Screening of crystals that contain aluminium for a chosen formation energy

To find which of 15 crystals that contain aluminium has a formation energy of -0.4911 eV/atom within 0.0800 eV/atom, I calculated the candidates one by one using SIESTA at the PW91 level.

Earlier calculations provide the following values of the volume per atom for the candidates.

| candidate | structure | volume per atom (Å³) |
|---|---|---|
| AlBP2 | R3m | 16.430 |
| AlBiO3 | R-3c | 11.151 |
| AlAgTe2 | I-42d | 31.785 |
| AlInCu2O4 | P2/m | 12.241 |
| Sc2Al3GaN6 | P3m1 | 9.774 |
| Al3NiCu | P3m1 | 14.500 |
| Al2GaSb2As | Pm | 28.159 |
| Sc4AlInFe2 | Pmmm | 18.118 |
| TiAl4Mo | Amm2 | 15.769 |
| AlInNi2Cu2 | P3m1 | 14.068 |
| AlIn3BiAs3 | Amm2 | 30.719 |
| YAl2InN4 | Cmmm | 11.745 |
| Li2Al3AuO6 | C2/m | 10.640 |
| AlGaInSb3 | P3m1 | 32.557 |
| Al4In2As5P | Cm | 25.112 |

For crystals that contain aluminium, earlier results indicate that the formation energy is mostly higher where the volume per atom is larger. I chose the candidates accordingly. I began with AlIn3BiAs3, which gave -0.1820 eV/atom. To bring the value down, I chose Al2GaSb2As, whose volume per atom is smaller at 28.159 Å³. Its result was -0.2662 eV/atom. As the result was above the target, the next candidate needed a smaller volume per atom. Al4In2As5P, with 25.112 Å³, gave -0.4484 eV/atom. This crystal is the one that was sought, and the search ended after three runs.